This search looked for a crystal among 12 oxygen-doped crystals that contain nitrogen whose change in volume per atom came to -0.767 % within 0.070 %, calculating each candidate in turn with MACE-MPA-0 in MACE.

Values of the distance to the site's neighbours, taken from earlier calculations, were available for all candidates and are listed below.

```
candidate	crystal structure	defect	mean distance to neighbours (Å)
GaAlN2	Pm	O-doped, cell of 24 atoms	2.165
YSc3InN5	R3m	O-doped, cell of 30 atoms	2.353
AlInSbN	R3m	O-doped, cell of 28 atoms	1.777
HfNb3C2N2	P-6m2	O-doped, cell of 32 atoms	2.323
Y3Sc2AlN6	P2/m	O-doped, cell of 24 atoms	2.388
MgGeN2	Pna2_1	O-doped, cell of 32 atoms	2.060
ZrHf7CN7	Cm	O-doped, cell of 32 atoms	2.333
Zr4HfN5	R-3m	O-doped, cell of 30 atoms	2.387
SiGe5N8	R-3m	O-doped, cell of 28 atoms	2.044
ZrTi4N5	I4/m	O-doped, cell of 30 atoms	2.270
AlGa3PN3	P3m1	O-doped, cell of 32 atoms	2.079
HfN	rock salt	O-doped, cell of 32 atoms	2.365
```

Earlier results for oxygen-doped crystals that contain nitrogen had shown that those with a larger distance to the site's neighbours mostly had a smaller change in volume per atom. This guided the choice of candidates.

First, O-doped HfN was calculated, giving 0.382 %. Since the value was above the target, the search moved to a larger distance to the site's neighbours with O-doped Y3Sc2AlN6, at 2.388 Å, which gave -0.758 %. This crystal met the tolerance, and the search stopped after two runs.